For 15 crystals that contain boron, the question is which one reaches a density of 2.99 g/cm³ within 0.20 g/cm³. One candidate after another is calculated with PBE, using VASP.

For all candidates, the mean atomic mass is known already, as listed here.

| candidate | structure | mean atomic mass (u) |
|---|---|---|
| Si2B3 | P-3m1 | 17.72 |
| BP2 | P4_222 | 24.25 |
| AlB3As4 | P-43m | 44.89 |
| TlBTe2 | P-6m2 | 117.60 |
| PtB5 | P-62m | 41.52 |
| ScB2P3 | P4/mmm | 26.58 |
| W2B5 | F-43m | 60.25 |
| ZrB2 | P1 | 37.61 |
| InB3 | R-3m | 36.81 |
| Al3B2As | C2 | 29.58 |
| Ca2PbB | P4/mmm | 74.54 |
| HfSi2B4 | P-62m | 39.70 |
| PdB3P | Pm-3m | 33.96 |
| CaB2H2 | P-3m1 | 12.74 |
| Si3B2C2 | P-6m2 | 18.56 |

Among crystals that contain boron, a higher mean atomic mass has mostly gone with a higher density in earlier results. The choice of candidate follows this. As a starting point, AlB3As4 is calculated, giving a density of 4.57 g/cm³. Since the result exceeds the target, the next candidate is BP2, with a lower mean atomic mass of 24.25 u. Its result is 2.77 g/cm³. The last two results, on a straight line, point to a mean atomic mass near 26.77 u. Among the candidates not yet calculated, ScB2P3 (26.58 u) lies nearest and gives 3.14 g/cm³. This crystal is therefore the one sought, and the search ends.